## A search among crystals of two elements for a given elastic constant C44

The aim is to find, among 11 crystals of two elements, one whose elastic constant C44 is 44.57 GPa within 4.00 GPa. Candidates are done one at a time, with PET-OMAD-S in UPET. The candidates and their volumes per atom from earlier calculations are listed in the table.

| candidate | structure | volume per atom (Å³) |
|---|---|---|
| Li3P | P6_3/mmc | 14.328 |
| TiPd3 | Cu3Au type | 14.456 |
| Ca2Ge | antifluorite | 29.979 |
| Ga3Pt2 | P-3m1 | 16.269 |
| NbH2 | fluorite | 7.682 |
| LaCd | CsCl type | 29.040 |
| RuO2 | rutile | 10.292 |
| SrSi2 | I4_1/amd | 22.023 |
| NbW | Fd-3m | 16.503 |
| SnPb3 | P3m1 | 39.665 |
| BaO | NiAs type | 20.148 |

Among crystals of two elements, those with a larger volume per atom mostly have a lower elastic constant C44. Earlier results show this. The search uses it. The first candidate is TiPd3. Its elastic constant C44 comes out at 117.01 GPa. The value is too high. So the next pick is Ca2Ge, whose volume per atom is larger, at 29.979 Å³. It gives 14.46 GPa. A straight line through the last two results reaches the target at a volume per atom near 25.421 Å³. The closest candidate still left is SrSi2 (22.023 Å³), which gives 38.56 GPa. By a straight line through the last two results, the target lies near a volume per atom of 20.039 Å³. BaO comes closest among the rest (20.148 Å³) and gives 24.41 GPa. The rule of thumb fails for BaO, since the result moved away from the target. More than the volume per atom plays a role. The search goes on. With the value too low, Ga3Pt2 follows, having a smaller volume per atom of 16.269 Å³. It gives 44.21 GPa. This crystal matches the target. The search ends after five runs.